# A chosen net spin moment per atom sought among crystals of three elements

It was to be found which of 8 crystals of three elements reaches a net spin moment per atom of 0.783 μB, within 0.060 μB. For this, the candidates were calculated one at a time with PBE, using VASP. All structures used here had first been relaxed with LDA. For each candidate the density of states near the Fermi level was known beforehand from earlier calculations, as shown in the following table.

```
candidate,DOS within 0.2 eV of the Fermi level (states/eV per atom)
TaMnGe4 (C2/m),0.378
Mn2FePt3 (Cmmm),1.104
Mn2FeNi3 (Cmmm),1.222
Ti3V3C4 (P3m1),0.483
Mn2FePd3 (Cmmm),0.967
Ba2FeI6 (Fm-3m),0.766
CoIrRu (P3m1),1.192
Mn2SeO (I-4m2),0.713
```

Among crystals of three elements, earlier results indicate that the net spin moment per atom is mostly larger where the density of states near the Fermi level is higher. This served as a guide in the search. First, CoIrRu was calculated, with a result of 0.446 μB. To bring the result up, Mn2FeNi3 was taken next, as its density of states near the Fermi level of 1.222 states/eV per atom is higher. It gave 0.806 μB. The tolerance is met, so this is the crystal that was being looked for.